**Selecting a crystal with a target band gap from crystals that contain fluorine**

Among 12 crystals that contain fluorine, the aim was to find one with a band gap of 8.307 eV within 0.300 eV. The band gap was calculated for one candidate at a time with r2SCAN in GPAW. Structural relaxation had been carried out beforehand with LDA, and those structures were used without change. For all candidates, the mean atomic mass had been determined previously. The values are listed below.

```
candidate          mean atomic mass (u)
BaAgTeF (P4/nmm)                     98
NaYF4 (R-3m)                         31
BaAuTeF (P4/nmm)                    120
LiAgF2 (I4_1/amd)                    38
BaLiTeF (P4/nmm)                     73
TiOF2 (P4/mmm)                       25
CsKH2F4 (I422)                       31
NaGaF4 (R-3m)                        28
RbLaF4 (R-3m)                        50
BaCuSeF (P4/nmm)                     75
BaCuTeF (P4/nmm)                     87
KHF2 (I4/mcm)                        20
```

The choice was guided by earlier results for crystals that contain fluorine, in which a higher mean atomic mass mostly went with a smaller band gap. The first candidate was CsKH2F4, for which the band gap came out as 7.409 eV. The next candidate, KHF2, was chosen for its lower mean atomic mass of 20 u, because the previous value was too low. It gave 8.394 eV. With this result, the crystal that was looked for had been found.